The goal is a volume per atom of 7.37 Å³, within 0.01 Å³, for BeO (P4_2/mnm). The setting to adjust is the biaxial strain in the (100) plane, and each run uses PBEsol in Quantum ESPRESSO 7.5. Runs can only be set up at the following settings: 0, +1, +2 and +3 %.

Starting at 0 %, the result is 7.10 Å³. So far the result is too low, and it is known that stretching a crystal usually gives it more volume. The search therefore continues with +2 % and obtains 7.28 Å³. Next, a linear estimate from the last two runs gives about +3.0 %, so the run is made at +3 %. It gives 7.37 Å³. Since this is within the tolerance, no further runs are needed. In total the search took three runs.

In the table that follows, the runs described above are given in the same order as they were run.

| strain (%) | volume per atom (Å³) |
|---|---|
| 0 | 7.10 |
| 2 | 7.28 |
| 3 | 7.37 |